Which of the crystals of space group I4mm has the wanted elastic constant C13

The task: among 9 crystals of space group I4mm, find one with an elastic constant C13 of 37.5 GPa, within 3.0 GPa. Each candidate is calculated in turn with PET-OMAD-S in UPET.

Earlier calculations give the volume per atom of each candidate. The table lists them.

```
candidate,volume per atom (Å³)
Hf2NbCN2,11.355
NbW3Si7Ge,13.805
Cs2PbI5Br,42.444
YZnAu,19.723
Zr2Hf2TiN5,11.190
TaNbVC3,10.383
Zn4PbSe2S3,20.055
WSiGe,14.137
LaGa3Pt,19.520
```

Among crystals of space group I4mm, a larger volume per atom mostly goes with a lower elastic constant C13. Earlier results show this. We use it to pick the next candidate. We start with LaGa3Pt. The result is 74.9 GPa. Too high. We move to a larger volume per atom and pick Zn4PbSe2S3 (20.055 Å³). The result is 46.8 GPa. Above target, so the search turns to a larger volume per atom. Cs2PbI5Br has 42.444 Å³ and gives 8.2 GPa. After three runs, no match has turned up. The guiding rule, together with these results, places the wanted volume per atom between 20.055 Å³ and 42.444 Å³. No candidate left to try lies inside that window. Of all the crystals computed, Zn4PbSe2S3 came nearest, with 46.8 GPa.